We run VASP 6.6.1 with r2SCAN at several values of the share of Nb replaced by Mo until the volume per atom of Ta2Nb3WC3N3 (P31m) lies within 0.02 Å³ of 10.61 Å³. Runs are possible only at 0, 33.3, 66.7 and 100 %, and the search therefore stays within this set.

At 100 %, the first calculation yields 10.36 Å³. The first run uses the outermost setting and returns a value that is too low, so every remaining candidate lies on one side of it. The next run uses 33.3 % and gives 10.61 Å³. The value falls within the tolerance. We stop the search.